Share of Hf replaced by Ti required for a target Young's modulus in HfNiSn (half-Heusler)

The target is a Young's modulus of 192 GPa for HfNiSn (half-Heusler), within 1 GPa, and the setting to be found is the share of Hf replaced by Ti. All runs use PBEsol in VASP. Calculations can be run only at the following settings: 0, 25, 50, 75 and 100 %.

A first run at 25 % gives 204 GPa. The value is above the target. With only one run it is not yet clear which direction lowers it, so the next run is at 50 %, which gives 198 GPa. A linear estimate from the last two runs puts the target at about 75 %. We run the nearest available setting, 75 %, and get 192 GPa. With this result inside the tolerance, the search for 192 GPa is complete after three runs.

The following table gives each run in turn, in the same order as the calculations were done.

| share replaced (%) | Young's modulus (GPa) |
|---|---|
| 25 | 204 |
| 50 | 198 |
| 75 | 192 |